Which pressure gives HfS2 (CdI2 type) a lattice parameter c of 5.659 Å, within 0.020 Å? To find out, we calculate the lattice parameter c with rVV10 in VASP at several settings. The choice is restricted to 0, 2, 4 and 8 GPa, since these are the only settings at which a run can be made.

Starting at 0 GPa, we find 5.842 Å. So far the value is too high. Physics gives a clear hint here: pressure usually shortens the lattice parameters. Following that hint, we move to 4 GPa and obtain 5.561 Å. A straight line through the last two runs reaches the target at about 2.6 GPa. The nearest setting available is 2 GPa, which gives 5.669 Å. This result lies within the tolerance, which completes the search.